### Finding the right biaxial strain in the (001) plane for a chosen strain normal to the plane in ZnS (zinc blende)

We look for the biaxial strain in the (001) plane that gives ZnS (zinc blende) a strain normal to the plane of -2.25 %, within 0.20 %. Each run is a PBE calculation in GPAW 26.7.0. Runs were possible at a fixed set of settings only. These were -2, -1, +1 and +2 %.

A first calculation at -1 % gives 1.15 %. The current value is too high. Here the physics helps, since a crystal that is stretched in a plane usually gets thinner across it. The next setting is therefore +2 %. It gives -2.37 %. The value is within the tolerance. No further runs are needed. An interpolation between the runs puts the exact value of -2.25 % at about +1.90 %.